Using VASP 6.6.1 with PBE, runs for MgZn2O3 (P3m1) at different values of thickness of a film with (11-20) faces are made until the minimum direct gap comes within 0.020 eV of 1.628 eV. We can run at 4.9, 6.5, 8.2 and 9.8 Å, with nothing in between.

First run at 6.5 Å: 1.826 eV.

The value lies above the target. Since one run cannot tell which direction helps, a second is made at 9.8 Å, with 1.629 eV.

Close enough to 1.628 eV. Done after two runs.